## A search among crystals that contain cadmium for a wanted longitudinal speed of sound

The task is to find, among 10 crystals that contain cadmium, one whose longitudinal speed of sound equals 3.59 km/s within 0.06 km/s. Calculations with PET-OMAD-S in UPET 0.3.1 are done one candidate at a time. For each candidate, the mean nearest-neighbour distance has already been calculated. We collect these values here.

| candidate | structure | mean nearest-neighbour distance (Å) |
|---|---|---|
| CdSnSe2 | R3m | 2.687 |
| MgZnCdS3 | C222_1 | 2.402 |
| MgIn4CdSe8 | F-43m | 2.652 |
| Mg3CdHgSe4S | Pm | 2.549 |
| Cd2Sn2AsP3 | Pc | 2.516 |
| MgAl4CdS8 | F-43m | 2.424 |
| Ca2Mg3CdSb4 | Cm | 2.910 |
| Zn2Cd2TeSe2S | P2 | 2.468 |
| TiCdP2 | R3m | 2.377 |
| ZnCd2Te3 | Pm | 2.707 |

The choice is guided by a trend. For crystals that contain cadmium, those with a larger mean nearest-neighbour distance mostly show a lower longitudinal speed of sound. First, TiCdP2 is calculated. Its longitudinal speed of sound is 3.82 km/s. The value is too high. A larger mean nearest-neighbour distance is called for, so MgAl4CdS8 comes next (2.424 Å). The result is 6.23 km/s. The rule of thumb fails for MgAl4CdS8. Its result lies further from the target. So the mean nearest-neighbour distance is only a partial guide, and the search continues. A larger mean nearest-neighbour distance is sought in the next candidate because the last result lies above the target. This leads to ZnCd2Te3, with 2.707 Å, which gives 3.33 km/s. A straight line through the last two results puts the target at a mean nearest-neighbour distance of about 2.682 Å. Of the remaining candidates, CdSnSe2 comes nearest, at 2.687 Å. It gives 3.16 km/s. Contrary to the guide, CdSnSe2 took us further from the target. Evidently the mean nearest-neighbour distance does not decide everything. We go on. Since the value is too low, the next crystal should have a smaller mean nearest-neighbour distance. The choice is MgIn4CdSe8, at 2.652 Å, and it yields 3.56 km/s. With this result the target is met. The search ends here.